Calculations with CAM-B3LYP in VASP, performed for one candidate at a time, were used to find which of 11 crystals that contain oxygen has a band gap of 7.794 eV, within 0.100 eV. Structural relaxation had been carried out beforehand with HSE06.

Each candidate's mean atomic mass, known in advance, appears in the table below.

```
candidate         mean atomic mass (u)
ZnSiO3 (Amm2)                       28
Zr2HfTiS2O6 (C2)                    47
RbNbO3 (R3m)                        45
SiGeO4 (I-4)                        27
KNbO3 (R3m)                         36
ZnSnO3 (Amm2)                       46
Ba2TaBiO6 (C2/m)                    76
NaLiTa2O6 (R3)                      49
LiScO2 (R-3m)                       21
LaAlO3 (R-3c)                       43
NaTaO3 (R3c)                        50
```

Among crystals that contain oxygen, a higher mean atomic mass has mostly gone with a smaller band gap in earlier results. The search was guided by this relation. Starting with LaAlO3, we obtain a band gap of 8.812 eV. Being too high, the value calls for a higher mean atomic mass. For NaTaO3, with 50 u, the result is 7.382 eV. The result falls short of the target. Moving to a lower mean atomic mass, we calculated RbNbO3 (45 u) and obtained 7.406 eV. With the results in hand and the search rule applied, the wanted crystal is expected to have a mean atomic mass between 43 u and 45 u. Among the candidates not yet tried, none lies in that range, and the search therefore ends here. The closest value was found for RbNbO3, namely 7.406 eV.